The task is to pick out, from 11 crystals that contain gallium, one that has a density of 5.60 g/cm³ within 0.20 g/cm³. We calculate the density for a single candidate at a time with PBE, run in Quantum ESPRESSO. We already know the mean atomic mass for all candidates, and it is listed below.

| candidate | structure | mean atomic mass (u) |
|---|---|---|
| Sc3GaN4 | Pm | 32.58 |
| Al2GaSbP2 | P3m1 | 51.23 |
| Nb6GaSn | Pm-3 | 93.23 |
| GaInSbAs | Pmm2 | 95.31 |
| YSc4Ga2InN8 | C222 | 39.69 |
| Mn3GaC | Pm-3m | 49.31 |
| Y3Sc3GaN7 | R3m | 40.67 |
| Ga3As2N | P3m1 | 62.17 |
| Ga3Pt5 | Cmmm | 148.07 |
| GaPb4 | I4/mmm | 179.70 |
| AlGa5Sb3As3 | P3m1 | 80.47 |

Earlier results for crystals that contain gallium show that those with a higher mean atomic mass mostly have a higher density as well, and we can use this to guide our choice.

A first calculation for Ga3Pt5 gives 16.11 g/cm³.

The result is too high. Following our rule, we turn to YSc4Ga2InN8, which has a lower mean atomic mass of 39.69 u, and obtain 5.58 g/cm³.

So this is the crystal we were looking for, with a result close enough to 5.60 g/cm³. The search took two runs.